# Locating a prescribed elastic constant C44 within crystals that contain lithium

Target: an elastic constant C44 of 62.47 GPa, within 2.00 GPa. Candidates: 11 crystals that contain lithium. Method: PBEsol in the unnamed code, one candidate per run. Previous calculations provide the following volume per atom for the candidates.

```
candidate      structure  volume per atom (Å³)
LiPt5             P6/mmm                  17.2
Li5MoP2N          P4/mmm                  12.3
LiSc2Co          Heusler                  16.0
LiAgB2O4             I-4                   8.4
Li4TaNb2BiO12         R3                  10.7
LiMgSb            P4/nmm                  21.1
LiLaGe            P6_3mc                  22.7
Sr3LiAsO6           R-3c                  12.9
LiScNCl              R3m                  13.8
Li2ScInO4          I-4m2                  10.5
LiAg2          CdI2 type                  16.0
```

The search is guided by earlier results for crystals that contain lithium, in which a larger volume per atom mostly came with a lower elastic constant C44.

First, Li4TaNb2BiO12 is calculated. Result: 81.65 GPa. The value is too high. The candidate LiScNCl has a larger volume per atom, 13.8 Å³, and its result is 20.63 GPa. A straight line through the last two results puts the target at a volume per atom of about 11.7 Å³. Of the remaining candidates, Li5MoP2N comes nearest (12.3 Å³) and gives 61.21 GPa. With this result inside the tolerance, the crystal is identified and the search is complete after three runs.